The strain along [001] under uniaxial stress at which AgSbS2 (C2/c) reaches a target uniaxial stress

For AgSbS2 (C2/c), we search for the strain along [001] under uniaxial stress that brings the uniaxial stress to 0.423 GPa. A result within 0.050 GPa counts as a match. The method is PBE, and the program is VASP. Only the following settings are possible for the runs: -1.5, -0.75, +0.75 and +1.5 %.

The first result, at −1.5 %, is −0.500 GPa.

The value so far is too low. We know that more stretching needs more tensile stress. So the next run used +0.75 %. It gave 0.230 GPa.

A linear estimate from the last two runs gives about +1.34 %. The closest setting we have is +1.5 %. The run there gives 0.444 GPa.

So the target of 0.423 GPa is met within the tolerance. It took three runs.